The search concerned 13 crystals of space group Pm. A mean nearest-neighbour distance of 2.6740 Å, with a tolerance of 0.0300 Å, was to be found, and the candidates were calculated one at a time at the PBEsol level with the unnamed plane-wave code.

The mean atomic mass, already known for each candidate, is listed in the following table.

| candidate | mean atomic mass (u) |
|---|---|
| Zn3HgS4 | 66 |
| Si5SnAs8 | 61 |
| Ni3MoSi2Ge2 | 59 |
| Si2SnN4 | 33 |
| HfSi4CN8 | 30 |
| TaNbMo2As8 | 89 |
| Zn3CoO4 | 40 |
| Hf3Nb2Cr3N8 | 62 |
| Ni2PtRuSi2Ge2 | 77 |
| CuAg2Ir9 | 167 |
| Ti3NbSi3Ge | 49 |
| ZrHf3Si2C2 | 88 |
| ZrHfTi2Si4 | 60 |

Among crystals of space group Pm, a higher mean atomic mass has mostly been found together with a larger mean nearest-neighbour distance in earlier results. The choice of the next candidate is guided by this. The first candidate was Hf3Nb2Cr3N8, for which a mean nearest-neighbour distance of 2.1143 Å was obtained. A result below the target was obtained, so TaNbMo2As8 was selected, having a higher mean atomic mass of 89 u. The calculation gave 2.5641 Å. The value falls short of the target. Accordingly, CuAg2Ir9, whose mean atomic mass is higher at 167 u, was calculated next and yielded 2.6605 Å. This crystal meets the tolerance and is recorded as the result of the search, which required three runs.